Search among 12 zinc-doped crystals for a change in volume per atom of 2.37 % (tolerance 0.09 %). Each candidate run separately, SevenNet-0+D3(BJ) in SevenNet.

Distance to the site's neighbours for each candidate, from earlier calculations:

```
candidate  crystal structure                      defect  mean distance to neighbours (Å)
GaP                 wurtzite  Zn-doped, cell of 36 atoms                           2.3558
GaAl3As4               P-4m2  Zn-doped, cell of 32 atoms                           2.4584
Al5HO8                P6_3mc  Zn-doped, cell of 28 atoms                           2.0314
In4TeSe2S               P3m1  Zn-doped, cell of 32 atoms                           2.5388
ScAl2InO6              P-3m1  Zn-doped, cell of 30 atoms                           2.0558
Al2SiO5                 Pnnm  Zn-doped, cell of 32 atoms                           1.9752
Al4As3P                P-43m  Zn-doped, cell of 32 atoms                           2.4425
AlGa5P6                 P3m1  Zn-doped, cell of 36 atoms                           2.3586
CsAlO2                 Fd-3m  Zn-doped, cell of 32 atoms                           1.9513
Ga3InN4               P6_3mc  Zn-doped, cell of 32 atoms                           2.0311
Ga5InP6                 Pmm2  Zn-doped, cell of 24 atoms                           2.3603
AlGaIn2P4               P3m1  Zn-doped, cell of 32 atoms                           2.4002
```

The choice of candidates relies on earlier results for zinc-doped crystals, in which a larger distance to the site's neighbours has mostly come with a smaller change in volume per atom.

Began with Zn-doped Al4As3P, which gives 0.11 %. Below target, so smaller distance to the site's neighbours next: Zn-doped Al2SiO5, distance to the site's neighbours 1.9752 Å, gives 2.40 %. This crystal fits. No further candidates checked.